**Search of crystals of three elements for a set value of band gap**

The aim is to find which of 10 crystals of three elements has a band gap of 7.96 eV, to within 0.20 eV. The band gap is calculated with RS-DDH in VASP, one candidate at a time. Each structure had first been relaxed with r2SCAN. The search is guided by the mean atomic mass, known for all candidates and given below.

```
candidate,structure,mean atomic mass (u)
TiGe3O8,P-4m2,32.81
LaTaO4,Cmc2_1,63.98
PbTiO3,cubic perovskite,60.61
Al3SbAs2,I-4m2,58.76
MgZn5Te6,Pmm2,93.07
NbRhGe,half-Heusler,89.48
Ba2Ag2O3,C2/m,76.91
Ba2ZrO4,I4/mmm,61.41
Zn3TeS2,I-4m2,64.64
InAlSb2,Pmn2_1,96.33
```

The choice is guided by earlier results for crystals of three elements: within that group, those with a higher mean atomic mass mostly show a smaller band gap.

1. First, InAlSb2 is calculated, giving a band gap of 0.95 eV.
2. This is too low, so the next candidate has a lower mean atomic mass: TiGe3O8, with 32.81 u. It gives 7.89 eV.

This crystal matches the target within the tolerance and is the one sought.